Searching sheets that contain tungsten for a target ionisation energy

Looking among 11 sheets that contain tungsten for an ionisation energy of 5.25 eV within 0.10 eV. Ionisation energy is calculated for one candidate at a time, with HSE06@PBE in GPAW. Structures were relaxed beforehand with rev-vdW-DF2.

The table gives the band gap of each candidate, taken from earlier calculations.

```
candidate,form,band gap (eV)
WTe2,"turned 180°, Te over W",1.338
WS2,2 layers,1.974
WSe2,"parallel, Se over a hollow",1.887
WMoTe2Se2,2 layers,1.517
WMoSe4,2 layers,1.778
WCl2O2,2 layers,3.293
WBr2O2,2 layers,1.843
WMoTe4,3 layers,1.267
WTeSe,4 layers,1.158
WMoTe3Se,2 layers,1.378
WMoBr4O4,single layer,2.196
```

In earlier results for sheets that contain tungsten, the ionisation energy is mostly higher when the band gap is larger. This is used to pick candidates.

The first candidate, WMoTe3Se, gives 4.68 eV. The result is too low, so WMoTe2Se2 follows, its band gap larger at 1.517 eV. Result 4.97 eV. Linear estimate from the last two results: band gap about 1.651 eV. Closest remaining is WMoSe4, at 1.778 eV, giving 5.27 eV. It is within tolerance, so this is the crystal sought.